The aim is to find the strain along [010] under uniaxial stress at which the density of La3Al3N2O6 (Cm) reaches 4.838 g/cm³, within 0.006 g/cm³. Calculations with MACE-MPA-0 in MACE are used to answer this. Runs can be carried out at -3, -1.5, 0, +1.5 and +3 %, and at no other settings.

The first run, at 0 %, gives 4.796 g/cm³. As the result is too low and stretching a crystal usually lowers its density, the search moves to −3 %. That run gives 4.856 g/cm³. According to a linear estimate from the last two runs, the target lies at about −2.1 %. A run at the nearest available setting, −1.5 %, gives 4.825 g/cm³. The target 4.838 g/cm³ falls between the results for −3 % and −1.5 %, which are adjacent settings. Both miss the tolerance. Closest: −1.5 %, at 4.825 g/cm³. A straight line between the two results crosses the target near −2.1 %.

The runs described above are listed below in the order in which they were carried out.

| strain (%) | density (g/cm³) |
|---|---|
| 0 | 4.796 |
| −3 | 4.856 |
| −1.5 | 4.825 |